Which of the 12 crystals of space group Pm-3m has a maximum zone-centre phonon frequency without LO shift within 10.00 cm⁻¹ of 312.23 cm⁻¹? I calculated the candidates in turn with PBE, using CP2K. The bulk modulus of each candidate is known from earlier calculations and is listed below.

| candidate | bulk modulus (GPa) |
|---|---|
| Ta3NbC4 | 321 |
| Sc3HfN4 | 221 |
| Ti3AlGe | 90 |
| Sc3AlC | 102 |
| Hf3InN4 | 226 |
| Sc3InN | 104 |
| TaMo3C4 | 330 |
| Ca3GeAs | 32 |
| TaV3C4 | 307 |
| RhRu3N | 281 |
| Sc3TlN | 105 |
| Sc3CdC | 93 |

Among crystals of space group Pm-3m, a higher bulk modulus has generally gone together with a higher maximum zone-centre phonon frequency without LO shift in earlier results. The selection here is guided accordingly.

The calculation for Hf3InN4, the first candidate, gives 472.82 cm⁻¹.

That is too high, so the next candidate should have a lower bulk modulus: Sc3CdC, at 93 GPa. It gave 378.06 cm⁻¹.

The value is too high. Moving to a lower bulk modulus, the next candidate was Ca3GeAs, with 32 GPa, and it gave 306.37 cm⁻¹.

This crystal is accordingly the one that was being looked for, and no further candidates need to be examined.